We search 9 crystals of four elements for a band gap of 1.2 eV within 0.1 eV, calculating each candidate separately with PBEsol in ABINIT. The table below shows the formation energy of each candidate, as found in earlier calculations.

| candidate | structure | formation energy (eV/atom) |
|---|---|---|
| YAl2InO6 | R32 | −2.8382 |
| Ca2ScNbO6 | P4/mmm | −3.0629 |
| Mg2ZnCdS4 | Cm | −1.0701 |
| ZnBeSn2As4 | I-4 | −0.1514 |
| BeCuSn2As4 | I-4 | −0.0537 |
| Al3Ga3Sb5P | Cm | −0.1467 |
| Ca2ZrTiO6 | Fm-3m | −3.1907 |
| InCdSbS | R3m | −0.2882 |
| Al2Ga3As2P3 | R3m | −0.4226 |

Among crystals of four elements, a higher formation energy mostly goes with a smaller band gap, according to earlier results. The search uses this to pick candidates. We start with InCdSbS, whose band gap comes out as 0.0 eV. Since the value is too low, we move to a lower formation energy and calculate Mg2ZnCdS4 (−1.0701 eV/atom), which yields 2.1 eV. The last two results, joined by a straight line, point to a formation energy of about −0.7350 eV/atom. Of the candidates left, Al2Ga3As2P3 lies closest with −0.4226 eV/atom. It gives 1.1 eV. The result falls within the tolerance of the target, so this crystal is the one sought, found after three runs.